To find the biaxial strain in the (100) plane that brings the volume per atom of W4SeS7 (Cm) to 17.013 Å³ (within 0.030 Å³), I ran a series of GFN1-xTB calculations in tblite. The only settings I can do runs at are -2.4, -1.6, -0.8 and 0 %.

At 0 % the first calculation gives 17.262 Å³.

The result so far is too high, and stretching a crystal usually gives it more volume. That points to -0.8 %, and the run there gave 17.032 Å³. That is within the tolerance, so I stopped there.